Screening crystals that contain strontium for a wanted formation energy

We look among 12 crystals that contain strontium for a formation energy of −2.9661 eV/atom within 0.1000 eV/atom, calculating one candidate after another with r2SCAN in the unnamed code.

Each candidate's mean nearest-neighbour distance, taken from earlier calculations, is listed below.

| candidate | structure | mean nearest-neighbour distance (Å) |
|---|---|---|
| BaSrHfTiO6 | Pmm2 | 2.1174 |
| Sr2ScBiO6 | R-3 | 2.1758 |
| BaSr2MgSi2O8 | P-3m1 | 1.8512 |
| SrSi2 | P6/mmm | 2.6854 |
| SrHfTi2O6 | P4/mmm | 2.0614 |
| SrHfSnPbO6 | Pmmm | 2.2098 |
| SrAs2O6 | P-31m | 1.9139 |
| Sr2VInS6 | Pmm2 | 2.4545 |
| SrBeO2 | Cmcm | 1.8954 |
| SrHf2PbO6 | Pmm2 | 2.1534 |
| Sr3SiSe | P3m1 | 3.1231 |
| NaSrInHg | P4/nmm | 3.3380 |

Guide: for crystals that contain strontium, earlier results show a higher formation energy mostly where the mean nearest-neighbour distance is larger.

The first candidate is SrSi2, with a formation energy of −0.3590 eV/atom.

To come down, the search turns to a smaller mean nearest-neighbour distance: BaSr2MgSi2O8 (mean nearest-neighbour distance 1.8512 Å) yields −3.2686 eV/atom.

By a straight line through the last two results, the target lies at a mean nearest-neighbour distance of about 1.9379 Å, so SrAs2O6 (1.9139 Å) is next: −1.9361 eV/atom.

Above the target, so a smaller mean nearest-neighbour distance is needed: SrBeO2, at 1.8954 Å, gives −2.9108 eV/atom.

This is the crystal sought. The search took four runs.